Searching crystals that contain lithium for a given volume per atom

We look among 11 crystals that contain lithium for one whose volume per atom is 12.6 Å³, to within 0.7 Å³. Each candidate is calculated separately with r2SCAN in the unnamed plane-wave code.

The mean atomic mass of every candidate is already known:

| candidate | structure | mean atomic mass (u) |
|---|---|---|
| LiYS2 | I-42d | 40.0 |
| Li2YSbTe3Se | Pm | 85.8 |
| Li2TaPO6 | R-3 | 32.2 |
| LiWO3 | R-3c | 47.8 |
| KLiNbSbO6 | R3 | 35.7 |
| Li2Nb2N3F3 | C2 | 29.9 |
| Li3BiS3 | R3c | 46.6 |
| Li2AuP | P6_3/mmc | 60.5 |
| LiGaAs | P6_3/mmc | 50.5 |
| LiAlO2 | R-3m | 16.5 |
| Li5MoP2N | P4/mmm | 23.0 |

For crystals that contain lithium, earlier results point one way: a higher mean atomic mass mostly comes with a larger volume per atom. The choice of candidate follows this.

The first run, for LiAlO2, gives 8.0 Å³. Since that is too low, we pick a crystal with a higher mean atomic mass, namely Li2Nb2N3F3 at 29.9 u. It gives 11.7 Å³. The last two results, on a straight line, point to a mean atomic mass of about 33.2 u. Li2TaPO6 is closest with 32.2 u and gives 8.9 Å³. Li2TaPO6 went the wrong way, against the rule of thumb. The mean atomic mass does not decide everything. We continue. Since that is too low, we pick a crystal with a higher mean atomic mass, namely LiYS2 at 40.0 u. It gives 25.6 Å³. Join the last two results with a straight line and the target falls at a mean atomic mass near 33.9 u. We take KLiNbSbO6, with 35.7 u, and get 12.0 Å³. That matches the target of 12.6 Å³, so this crystal is the one, found after five runs.